The pressure is varied for RuB4 (Pnnm). The aim is a change in volume per atom of −1.548 %, with a tolerance of 0.100 %. VASP computes each run with PBE. Only the following settings can be computed: 2, 4, 6 and 8 GPa.

A run at 2 GPa comes first. It returns −0.774 %.

An extreme setting was tried first. The value there is too high. Only one direction is left open. Setting 6 GPa is run next. It yields −2.235 %.

A linear estimate puts the target at about 4.1 GPa. The closest setting we can use is 4 GPa. This yields −1.517 %.

That lies within the tolerance. The search took three runs.